The question is which biaxial strain in its plane gives MoSeS (single layer) a band gap of 1.541 eV, within 0.030 eV. It was answered by calculations with PBE in GPAW 26.7.0. Bear in mind that we can only look at -1, 0, +1 and +2 %, since those are the settings for which runs can be done here.

The first run, at +2 %, gives 1.136 eV.

The first run sat at one end of the available settings and its value came out too low. That leaves only the settings on one side, so the next run uses 0 %, which gives 1.551 eV.

That is close enough to the target of 1.541 eV, and the search ends.